Target: a Young's modulus of 50 GPa, within 9 GPa, among 8 crystals with the wurtzite structure. Each candidate is calculated separately with AM05 in VASP.

Here is the mean nearest-neighbour distance for each candidate, taken from earlier calculations.

```
candidate  mean nearest-neighbour distance (Å)
AlN                                     1.8909
CdS                                     2.5327
GaP                                     2.3526
AlSb                                    2.6727
MgS                                     2.4517
ZnS                                     2.3262
SiGe                                    2.3938
GaN                                     1.9441
```

The choice leans on earlier results for crystals with the wurtzite structure, where a larger mean nearest-neighbour distance has mostly meant a lower Young's modulus. First candidate: GaN. Its Young's modulus comes out at 274 GPa. Too high. Going to a larger mean nearest-neighbour distance, I picked CdS (2.5327 Å), which gives 50 GPa. That matches the target of 50 GPa, and the search is done after two runs.